Which of 12 films that contain tin has an ionisation energy of 4.9 eV, within 0.1 eV? Candidates are calculated one after another with r2SCAN, run in VASP. A separate PBE relaxation preceded these calculations.

The candidates and their band gap, taken from earlier calculations:

```
candidate        crystal structure                     film  band gap (eV)
Si3SnC4(11-20)                 R3m                    8.1 Å          0.244
SnCO4(100)                     I-4                    9.7 Å          2.539
SnSe(001)                rock salt                   12.1 Å          0.715
Mg4SnPb(110)                     –  10 Å, Sn at the surface          0.326
SnGeSiC(11-20)                P3m1                    7.5 Å          0.332
SnS(010)                      Pnma                    8.1 Å          1.292
Sn3Te2Se(11-20)              P-3m1                    4.5 Å          1.193
SnPbSeS(11-20)                 R3m                    4.3 Å          1.633
SnPbSe2(100)                P4/nmm                    6.5 Å          0.634
PtSnSe4(110)                  Imma                    8.2 Å          0.451
Cs2SnCl6(100)                Fm-3m                    7.6 Å          3.319
TiSnO4(010)                   Cmmm                   13.4 Å          2.204
```

Previous results for films that contain tin indicate that a larger band gap mostly comes with a higher ionisation energy. Candidates were chosen with this in mind.

1. The first candidate is SnPbSe2(100), with an ionisation energy of 4.6 eV.
2. Below target, so the next candidate has a larger band gap: SnSe(001) at 0.715 eV, giving 4.3 eV.
3. Against the rule of thumb, SnSe(001) moved the result away from the target. Clearly the band gap is not the only factor, and the search goes on. To bring the result up, Sn3Te2Se(11-20) is calculated next, with a larger band gap of 1.193 eV. It gives 4.9 eV.

The target of 4.9 eV is met by this crystal. The search is complete after three runs.